The question considered here is which of 10 crystals of space group P-6m2 has an elastic constant C11 of 244 GPa, within 8 GPa. The elastic constant C11 is calculated for one candidate at a time with MACE-MPA-0 in MACE.

Earlier calculations provide the mean nearest-neighbour distance for every candidate. These values are given in the following table.

```
candidate  mean nearest-neighbour distance (Å)
AlGaMo4C2                                 2.27
LuGaGe                                    2.64
Co3Pd                                     2.49
InNi6Sn                                   2.56
Mn4Bi3As                                  2.74
Pt4GeSn                                   2.66
ZnSiN2                                    1.95
Sc2ZnSnO6                                 2.04
In3Pd8Bi                                  2.73
Th2Au3Pd                                  2.92
```

For crystals of space group P-6m2, previous results indicate that the elastic constant C11 is mostly lower where the mean nearest-neighbour distance is larger. The choice of the next candidate is based on this trend.

The first calculation concerns Mn4Bi3As, and the result is 90 GPa. A smaller mean nearest-neighbour distance is called for, as the last value was too low. For Sc2ZnSnO6, with a mean nearest-neighbour distance of 2.04 Å, the calculation gives 187 GPa. Since the value is too low, ZnSiN2 is calculated next, its mean nearest-neighbour distance (1.95 Å) being smaller. The result is 246 GPa. This crystal therefore meets the requirement, and the search ends.